At which share of W replaced by Ta does the distance to the site's neighbours of W5Mo (Cmmm) reach 2.758 Å, within 0.002 Å? PET-OMat-S calculations in UPET 0.3.1 are used to find out. Calculations are available only at 0, 5, 10 and 20 %.

The first run, at 20 %, gives 2.798 Å. Since the first run, at the extreme setting, came out too high, the search can only move in one direction. 10 % comes next and gives 2.785 Å. The last step went the right way but not far enough. Going further, to 5 %, gives 2.773 Å. The change was in the right direction but too small, so the next run is at 0 %. It gives 2.758 Å. That matches the target of 2.758 Å within the tolerance, and the search stops here.

For reference, the full sequence of runs is tabulated below.

```
share replaced (%)  mean distance to neighbours (Å)
20                                            2.798
10                                            2.785
5                                             2.773
0                                             2.758
```